For RbF (rock salt), we are looking for the share of F replaced by Br that gives a volume per atom of 37.6 Å³ within 0.9 Å³. Each run is a PBEsol calculation in VASP. The available settings are 0, 25, 50, 75 and 100 %, and nothing in between can be run.

First up is the run at 100 %, which gives 40.2 Å³. A value that is too high from the very end of the range narrows things down to one side. Our next run therefore used 50 %, and it returned 33.3 Å³.

The linear estimate from the two most recent runs is about 81 %, so we went to the nearest available setting, 75 %. That gives 37.1 Å³. We are now within the tolerance of the target, so no further runs are needed. In total the search took three runs.